Among 14 crystals that contain lead, one is sought with a minimum direct gap of 3.86 eV, within 0.10 eV. Since each minimum direct gap must be calculated with HSEsol in VASP, the candidates are taken one by one. The geometries entering these calculations come from an earlier relaxation with r2SCAN. The following table gives the known mean atomic mass of every candidate.

```
candidate                  mean atomic mass (u)
TaAlPb2O6 (Pmm2)                          71.83
SrZr2PbO6 (P4/mmm)                        57.33
TiSnPb2O6 (P4/mmm)                        67.70
PbZrO3 (cubic perovskite)                 69.28
Ge4PbTe2Se3 (R3m)                         98.98
SrSn2PbSe6 (Imm2)                        100.61
Pb3Te2Se (I4/mmm)                        159.30
PbTiO3 (cubic perovskite)                 60.61
GePbP2 (I-42d)                            85.44
Sr2ZrPbO6 (Fm-3m)                         56.97
Pb2TeS (R-3m)                            143.51
ScNbPb2O6 (Amm2)                          64.83
Cd2Pb3Se5 (C2/m)                         124.13
ZrSn2Pb3O9 (Pmm2)                         72.95
```

Among crystals that contain lead, a higher mean atomic mass has mostly been found together with a smaller minimum direct gap in earlier results. The search makes use of this.

1. For SrZr2PbO6, taken first, the result is 4.37 eV.
2. Too high. We move to a higher mean atomic mass and take PbZrO3, whose mean atomic mass is 69.28 u. The result is 3.40 eV.
3. According to a straight line through the last two points, the target lies at a mean atomic mass of about 63.61 u. The remaining candidate closest to this is ScNbPb2O6 (64.83 u), giving 3.79 eV.

With this value the target of 3.86 eV is met within the tolerance, and this crystal is taken as the one sought.